For PdPtTe2S2 (Pm), the biaxial strain in the (001) plane that brings the in-plane stress to 0.95 GPa within 0.20 GPa was sought through calculations with rev-vdW-DF2 in VASP 6.6.1. Results can be obtained at -1.6, -0.8, +0.8 and +1.6 %, and at no other settings.

The first run, at −0.8 %, gave −0.93 GPa. The result up to this point was too low. This, together with the fact that more stretching needs more tensile stress, led to +0.8 % being calculated next, and 0.86 GPa was obtained. This lies within the tolerance, and the search was ended after two runs.